**Finding the biaxial strain in the (001) plane that gives Ga2In6Te3Se5 (Pm) a target mean nearest-neighbour distance**

The question is which biaxial strain in the (001) plane gives Ga2In6Te3Se5 (Pm) a mean nearest-neighbour distance of 2.622 Å, within 0.002 Å. Runs at several settings with r2SCAN+D3(BJ) in VASP answer it. For reference, the available settings are -2, -1, 0, +1 and +2 %, and no others.

We begin at 0 %, which gives 2.633 Å. It is known that stretching a crystal usually moves its atoms apart. With the current value too high, the next setting to try is −1 %, which yields 2.623 Å. This lies within the tolerance, so the search ends after two runs.